The density of Al5GaAs6 (Pmm2) as a function of the pressure

Which pressure brings the density of Al5GaAs6 (Pmm2) to 3.862 g/cm³, within 0.006 g/cm³, was established by successive PET-OMat-S calculations with UPET 0.3.1. Only the settings 0, 0.5, 1 and 2 GPa can be examined, as the runs are restricted to these values.

The search begins at 2 GPa, where the value is 3.948 g/cm³. Because pressure raises the density, a result that is too high points to the side of the range where 1 GPa lies, and the run at that setting gave 3.894 g/cm³. From the last two runs, a linear estimate puts the target at roughly 0.41 GPa. The closest setting that can be used is 0.5 GPa, where the value is 3.866 g/cm³. This is close enough to the target of 3.862 g/cm³, and the search ended after three runs.